This study searches for the number of layers that brings the band gap of Sn2SeS (Pmc2_1) to 1.125 eV, to within 0.040 eV, using r2SCAN+rVV10 calculations in VASP 6.6.1. Only the settings 1, 2, 3 and 4 layers were available for the runs.

We start at 3 layers, where the calculation yields 0.944 eV. To learn which way the value moves, a second run is made at 2 layers, since the result so far is too low. This run gives 1.115 eV. The result lies within the tolerance, and the search is complete after two runs.